Let us ask at what strain along [111] under uniaxial stress the volume per atom of Ga3AlN4 (P-43m) equals 11.44 Å³, allowing a tolerance of 0.01 Å³. The answer comes from calculations with PBE, made in VASP 6.6.1. We are restricted to the settings -1, -0.5, 0, +0.5 and +1 %, since these are the only ones for which calculations can be run.

The first run, at +0.5 %, gives 11.52 Å³. The value so far is too high. Since stretching a crystal usually gives it more volume, the next setting lies on the side that corrects this, and it is 0 %. It gives 11.48 Å³. The last two runs, joined by a straight line, point to roughly -0.50 %. At -0.5 %, the nearest available setting, the result is 11.44 Å³. This is close enough to the target, and no further run is needed.